From 10 sheets that contain indium, a crystal is to be identified whose electron affinity is 4.990 eV, within 0.090 eV. The electron affinity is obtained one candidate at a time from rev-vdW-DF2 calculations in Quantum ESPRESSO.

Earlier calculations provide the band gap for every candidate, as shown below.

| candidate | form | band gap (eV) |
|---|---|---|
| InBr | single layer | 2.5 |
| AlIn2Se3 | single layer | 1.8 |
| Ga5InTe6 | 2 layers | 1.1 |
| MgIn2Se4 | 2 layers | 0.5 |
| InB2N3 | 3 layers | 2.1 |
| InSe | single layer | 1.6 |
| InI | single layer | 2.3 |
| InSiTe3 | 2 layers | 0.5 |
| InBr3 | 3 layers | 2.4 |
| Al2InTlBr8 | single layer | 2.4 |

The choice is guided by earlier results for sheets that contain indium: where the band gap is larger, the electron affinity mostly takes a smaller value.

For InBr3, the first candidate, the calculation gives 4.880 eV. As the value falls short of the target, the next candidate should have a smaller band gap. This is InI, at 2.3 eV, which gives 2.747 eV. The value for InI departs from the target, contrary to expectation from the band gap. Other factors evidently play a part. The search proceeds. Since the value is too low, a candidate with a smaller band gap is chosen, namely MgIn2Se4 (0.5 eV). The calculation gives 5.047 eV. The calculation for MgIn2Se4 gives 5.047 eV, which lies within the tolerance. The search therefore ends after three runs.